Using SIESTA 5.4.2 with PBE+U, I went through 13 crystals that contain fluorine one at a time to find one with a volume per atom of 16.58 Å³, within 0.30 Å³.

Each candidate's mean atomic mass is already available. The list:

| candidate | mean atomic mass (u) |
|---|---|
| K2MgF4 (I4/mmm) | 25 |
| TiNiF6 (Fm-3m) | 28 |
| LiFeF4 (I4_1/amd) | 23 |
| CsKMnF6 (F-43m) | 38 |
| LiCrF4 (I4_1/amd) | 22 |
| KNaPdF4 (Fmm2) | 35 |
| CsRbMnF6 (F-43m) | 43 |
| LiCoF4 (I4_1/amd) | 24 |
| NiF2 (rutile) | 32 |
| K2CoF4 (I4/mmm) | 30 |
| CsCdF3 (cubic perovskite) | 60 |
| Cs2NaFeF6 (Fm-3m) | 46 |
| CsCaF3 (cubic perovskite) | 46 |

For crystals that contain fluorine, previous results show the volume per atom is mostly larger where the mean atomic mass is higher. We use this to pick the next candidate.

Candidate 1 is Cs2NaFeF6, with a volume per atom of 16.97 Å³. Too high. Going to a lower mean atomic mass, I picked CsRbMnF6 (43 u), which gives 19.29 Å³. With CsRbMnF6, the result moved off target despite its mean atomic mass. The search goes on. To bring the value down, the next candidate has a lower mean atomic mass: NiF2 (32 u). It returns 11.45 Å³. A linear estimate from the two most recent results suggests a mean atomic mass of approximately 39 u. The nearest remaining candidate is CsKMnF6, with 38 u, which yields 18.58 Å³. A straight line through the last two results puts the target at a mean atomic mass of about 36 u. Among the remaining candidates, KNaPdF4 comes nearest, at 35 u. It gives 16.76 Å³. This crystal fits the target of 16.58 Å³. The search ends here.